Using Quantum ESPRESSO with RPBE, runs for Al2GaAs2P (P3m1) at different values of biaxial strain in the (0001) plane are made until the band gap comes within 0.020 eV of 0.958 eV. Relaxation of the structures was done separately, with PBEsol, ahead of these runs. Runs can be done at -3.6, -2.4, -1.2 and 0 % only.

Run 1, at -1.2 %, comes out at 1.282 eV. That is too high, and one run does not show which way to move, so a second run goes at 0 %. It gives 1.395 eV. Fitting a straight line to the last pair of runs points to about -4.6 %. At -3.6 %, the nearest setting on offer, the result is 0.946 eV. Close enough to 0.958 eV. Done after three runs.